Calculations with PET-MAD-S 1.6 in UPET are used to identify which of 12 films with (11-20) faces reaches a surface energy of 0.502 J/m², within 0.100 J/m². The candidates are treated one at a time.

Earlier calculations provide the mean nearest-neighbour distance of each candidate, as listed below.

```
candidate,crystal structure,film,mean nearest-neighbour distance (Å)
GeSnC2(11-20),R3m,3.4 Å,1.7291
CdSnTe2(11-20),R-3m,8.7 Å,2.8598
InAlSb2(11-20),R3m,9.0 Å,2.6956
MgTe(11-20),NiAs type,10.5 Å,2.8554
CoAgO2(11-20),P6_3/mmc,7.1 Å,1.9111
GaInSbN(11-20),R3m,3.9 Å,2.0957
InAu2Bi(11-20),P-6m2,6.6 Å,2.8030
HfTaNb2N4(11-20),P3m1,7.5 Å,2.1235
Ba2Li2CS(11-20),P-6m2,4.1 Å,2.3981
HfWN2(11-20),P-6m2,7.4 Å,2.1148
Y4CdAs4S(11-20),R3m,9.0 Å,2.6643
VMoN2(11-20),P-6m2,8.5 Å,2.0372
```

The choice of candidates is guided by a trend seen in earlier results for films with (11-20) faces, in which a larger mean nearest-neighbour distance is mostly accompanied by a lower surface energy.

Beginning with CdSnTe2(11-20), the surface energy is found to be 0.179 J/m².

With the value below the target, InAlSb2(11-20) is chosen for its smaller mean nearest-neighbour distance of 2.6956 Å. Its result is 0.529 J/m².

This crystal is therefore the one sought, and the search ends here.